The biaxial strain in the (0001) plane at which GeBi2Sb2Te7 (P-3m1) attains a chosen volume per atom

For GeBi2Sb2Te7 (P-3m1), we searched for the biaxial strain in the (0001) plane that brings the volume per atom to 32.12 Å³, allowing a deviation of 0.05 Å³, using rev-vdW-DF2 as implemented in VASP 6.6.1. Runs are available at -3.6, -2.4, -1.2 and 0 % and at no other settings.

Our first calculation was done at -3.6 %. It yields 31.38 Å³.

The value so far is too low. Since stretching a crystal usually gives it more volume, the next run moved to -1.2 %, which gave 32.11 Å³. This is within the tolerance of the target value, so the search ends here after two runs.